The search covers 10 crystals of space group R3 and seeks a minimum direct gap of 5.808 eV, within 0.100 eV. The minimum direct gap of each candidate is calculated separately with PBE0@PBE in GPAW. The crystal structures used in these calculations had previously been relaxed with r2SCAN.

The table below lists each candidate together with its mean atomic mass, which is known beforehand.

\begin{tabular}{lr}
\hline
candidate & mean atomic mass (u) \\
\hline
Na2BiSbO6 & 47 \\
Y2GaInO6 & 46 \\
Mg2HfGeO6 & 40 \\
Ag6SbPS6 & 71 \\
Al2Se3 & 58 \\
MgCdGeSnO6 & 42 \\
Zn2SiSnO6 & 37 \\
Mg2GeSnO6 & 34 \\
CsCdAs3O6 & 51 \\
MgHfCdGeO6 & 48 \\
\hline
\end{tabular}

Among crystals of space group R3, a higher mean atomic mass mostly goes with a smaller value of minimum direct gap, according to earlier results. The search makes use of this.

The first candidate is Y2GaInO6, with a minimum direct gap of 5.344 eV. Because the result is too low, MgCdGeSnO6 is calculated next. Its mean atomic mass of 42 u is lower, and it yields 4.002 eV. The result for MgCdGeSnO6 moved away from the target, against the rule of thumb, so the mean atomic mass does not account for everything. The search continues. Because the result is too low, Mg2GeSnO6 is calculated next. Its mean atomic mass of 34 u is lower, and it yields 5.864 eV. With this result the search for a crystal matching 5.808 eV is complete.